We seek the pressure at which the lattice parameter c of ZrSiO4 (P2/c) reaches 5.29 Å within 0.01 Å, using calculations with PBE in the unnamed code. Computations were restricted to 0, 1.5, 3 and 6 GPa.

Starting at 0 GPa, the result is 5.43 Å. The result is too high. It is known that pressure usually shortens the lattice parameters, which points to 1.5 GPa. The run at 1.5 GPa gives 5.39 Å. A straight line through the last two runs reaches the target at about 5.2 GPa. The nearest available setting, 6 GPa, gives 5.28 Å. The result matches the target of 5.29 Å within tolerance, and no further runs are needed.